The aim is to find, among 10 crystals of space group P6_3mc, one whose volume per atom is 32.969 Å³ to within 0.600 Å³. Each candidate is calculated in turn with PET-MAD-S 1.6+D3(BJ), using UPET.

Below is the mean atomic mass for all candidates, known before the search starts.

```
candidate  mean atomic mass (u)
ZnIn2S4                   60.47
WTeS                     114.50
GeC                       42.32
Cd4Te3Se                 113.93
AlSe                      52.98
NbInC2                    57.94
TiSiC2                    24.99
Ga2TeSe                   86.50
SnC                       65.36
CdCl2                     61.10
```

Past results for crystals of space group P6_3mc point the way: a higher mean atomic mass has mostly come with a larger volume per atom, and the choice follows from that. To start, we calculate SnC and get 15.921 Å³. Below the target. Cd4Te3Se has a higher mean atomic mass, 113.93 u, and gives 32.955 Å³. With that, the crystal we were after is found, after two runs.